For BN (wurtzite), the aim was to find the share of B replaced by Al at which the mean nearest-neighbour distance came to 1.55 Å, to within 0.01 Å. This was done by calculations with PET-OMAD-S+D3(BJ), using UPET. No settings other than 0, 16.7, 66.7, 83.3 and 100 % could be used for the runs.

The first run, at 83.3 %, gave 1.75 Å.

As the result lay above the target and the direction was not yet known, a second run was made at 100 %. This gave 1.88 Å.

A straight line through the two most recent runs met the target at roughly 58 %. Since 66.7 % was the nearest available setting, it was taken next. It gave 1.68 Å.

The change had been in the right direction but too small. A run further on, at 16.7 %, gave 1.58 Å.

A linear estimate from the last two runs placed the target near 2 %. The run was made at the nearest available setting, 0 %, and gave 1.55 Å.

Since the value was within the tolerance, the search concluded, having required five runs in all.